The task is to find, among 11 crystals that contain lutetium, a crystal whose minimum direct gap is 1.4 eV within 0.1 eV. We use SCAN in GPAW and calculate one candidate after the other. The crystal structures had been relaxed with PBEsol before these calculations. We already know the mean atomic mass of all candidates. They are listed below.

| candidate | mean atomic mass (u) |
|---|---|
| LuYAl2O6 (I-42m) | 41 |
| LuNbO4 (P-4m2) | 55 |
| LuNbSi2O8 (I-4m2) | 38 |
| LuYO3 (P3m1) | 62 |
| LaLuAl2O6 (R32) | 46 |
| LuTaO4 (P-4m2) | 70 |
| LuScO3 (P3m1) | 54 |
| LaLuO3 (P3m1) | 72 |
| LuZnAgP2 (P3m1) | 82 |
| LuNiSb (half-Heusler) | 118 |
| LuTaO4 (Cmmm) | 70 |

Earlier results tell us something useful here: among crystals that contain lutetium, the minimum direct gap is mostly smaller when the mean atomic mass is higher. The choice of candidates follows this trend. First we calculate LaLuO3 and obtain 4.9 eV. The value is too high, so we choose LuNiSb, which has a higher mean atomic mass of 118 u. The calculation gives 1.3 eV. This lies within the tolerance of the target, so we have found our crystal.